**Matching a target density among crystals that contain platinum**

The aim is to find, among 13 crystals that contain platinum, one with a density of 12.12 g/cm³, give or take 0.40 g/cm³. Candidates are calculated one by one with PET-OMAD-S in UPET 0.3.1.

Already known for all candidates is the mean atomic mass, listed below.

\begin{tabular}{lrr}
\hline
candidate & structure & mean atomic mass (u) \\
\hline
Co4CuPt3O8 & R-3m & 63.3 \\
Pt3Rh & Cmmm & 172.0 \\
Ga7Pt3 & Im-3m & 107.3 \\
LiSc2Pt & Heusler & 73.0 \\
La2AgPtGe2 & P-6m2 & 121.0 \\
PdPt & R-3m & 150.8 \\
Zn3Pt4Sn3 & P2/m & 133.3 \\
Cu6Pt & R-3m & 82.3 \\
AgAu2Pt3 & Amm2 & 181.2 \\
Cu3AgPt & R3m & 98.7 \\
TiPtSiGe & Pmn2\_1 & 85.9 \\
Zr2PdPtSi4 & Pm & 74.5 \\
Ti3Pt & Pm-3n & 84.7 \\
\hline
\end{tabular}

Among crystals that contain platinum, a higher mean atomic mass has mostly gone with a higher density in earlier results. That is used here to pick candidates.

First up is Ti3Pt, which gives 9.11 g/cm³.

That is too low, so a crystal with a higher mean atomic mass is next: Ga7Pt3, whose mean atomic mass is 107.3 u. It gives 10.59 g/cm³.

A straight line through the last two results puts the target at a mean atomic mass of about 130.7 u. Of the crystals left, Zn3Pt4Sn3 comes nearest, at 133.3 u, and gives 12.26 g/cm³.

This is the crystal we were looking for, found after three runs.